We search for the biaxial strain in the (0001) plane that brings the minimum direct gap of YAlO3 (R-3) to 4.70 eV ± 0.01 eV, using PBEsol in Quantum ESPRESSO. Calculations are available only at 0, +0.5, +1 and +1.5 %.

Starting from 0 % gives 4.81 eV.

Too high a value from the first run, made at the outermost setting, leaves one side to search. Running +1 % next yields 4.79 eV.

The direction is right, so the search continues further, to +1.5 %, and obtains 4.70 eV.

This is within the tolerance, so the search ends after three runs.